**Biaxial strain in the (010) plane needed for a chosen mean nearest-neighbour distance in Hf3Ta2Se8S2 (Cm)**

The mean nearest-neighbour distance of Hf3Ta2Se8S2 (Cm) should come to 2.5751 Å, within 0.0005 Å. I search over the biaxial strain in the (010) plane, with PBE+D3(BJ) in VASP 6.6.1. My choice is limited to -1, 0, +1 and +2 %.

Starting point 0 %. Result: 2.5788 Å. So far the result is too high. I know that stretching a crystal usually moves its atoms apart. That points to -1 %, and there I got 2.5751 Å. This is close enough to 2.5751 Å. The search ends after two runs.